We look for the share of Hg replaced by Zn at which Mg2Hg2Te3Se (Pmm2) has a lattice parameter b of 9.1327 Å. A result within 0.0200 Å of this counts as a match. All runs use MACE-MPA-0 in MACE. Only the following settings are open to us for calculations: 0, 25, 50, 75 and 100 %. Any answer must come from one of these.

The search starts at 50 %, where the result is 9.0560 Å. The result is lower than we want, but one run cannot tell us the direction to take. We therefore make a second run at 25 %, which gives 9.1454 Å. Because this is within the tolerance, the search is finished after two runs. An interpolation between the runs places exactly 9.1327 Å at roughly 28.6 %.